Among 9 crystals of space group P4/mmm, we seek one whose Debye temperature is 305 K, within 5 K. Calculations with LDA in CP2K check the candidates one at a time. Here are the candidates with their mean atomic mass, which is already known.

```
candidate,mean atomic mass (u)
GeSnTeSe,99.5
MgHgTeSe,107.9
CdSnTeSe,109.4
ScAlN2,25.0
GeSnS2,63.9
CdHgTeSe,129.9
GeSnTe2,111.6
Ge2Sn2TeSe3,93.4
LaSn2Pb,145.9
```

For crystals of space group P4/mmm, earlier results point one way. When the mean atomic mass is higher, the Debye temperature is mostly lower. That helps decide which candidate to try.

The first candidate is GeSnTeSe. Its Debye temperature comes out at 272 K. The result is below the target. We turn to a crystal with a lower mean atomic mass: Ge2Sn2TeSe3, at 93.4 u. Its result is 278 K. That falls short. Next is GeSnS2, whose mean atomic mass is lower at 63.9 u. The calculation yields 328 K. The search has not found the crystal it was after. Its mean atomic mass should be between 63.9 u and 93.4 u, judging by the results so far and by the rule that steered the search. None of the candidates not yet tried lies there. The nearest result was for GeSnS2, at 328 K.